Tuning the lattice parameter c of Na4IrRuO6 (C2) by pressure

Runs with PBEsol in Quantum ESPRESSO 7.5 search for the pressure that brings the lattice parameter c of Na4IrRuO6 (C2) to 5.54 Å, within 0.01 Å. The available settings are 0, 2, 4 and 6 GPa, and nothing in between can be run.

Run one: 0 GPa, giving 5.59 Å.

So far the result is too high, and pressure usually shortens the lattice parameters. That points to 2 GPa, which gives 5.54 Å. This lies within the tolerance. Done in two runs.